We look for a formation energy of -1.514 eV/atom, within 0.090 eV/atom, among 12 crystals that contain aluminium. Each candidate is calculated separately. The method is SOGGA11, the program VASP. For each candidate, earlier calculations provide the mean nearest-neighbour distance. The following table collects them.

| candidate | mean nearest-neighbour distance (Å) |
|---|---|
| Al2WMo5 (P-4m2) | 2.5479 |
| Mg2AlAgS4 (Aem2) | 2.3495 |
| Ba2Al3GaO8 (P3) | 1.9365 |
| CaAlSbO (P6_3mc) | 2.1625 |
| CaAlBiO (P6_3mc) | 2.1824 |
| CaAlPO (P6_3mc) | 2.0636 |
| ScAlN2 (P4/nmm) | 2.0100 |
| VAl2Mo5 (P-4m2) | 2.5300 |
| BaAl2O4 (P6_322) | 1.9329 |
| Al2Mo3 (P4/mbm) | 2.5413 |
| Al2RuMo5 (P-4m2) | 2.5209 |
| BaAlGaO4 (P6_3) | 1.9450 |

The mean nearest-neighbour distance helps us here. In earlier results for crystals that contain aluminium, crystals with a larger mean nearest-neighbour distance mostly also had a higher formation energy. The first candidate is VAl2Mo5. Its formation energy comes out as -0.277 eV/atom. The result is too high. A crystal with a smaller mean nearest-neighbour distance should help. We choose CaAlBiO, at 2.1824 Å, and get -1.408 eV/atom. A linear estimate through the two most recent results gives a mean nearest-neighbour distance of about 2.1498 Å. Of the candidates still available, CaAlSbO lies nearest at 2.1625 Å, and its result is -1.518 eV/atom. This is the crystal we want. It took three runs to find it.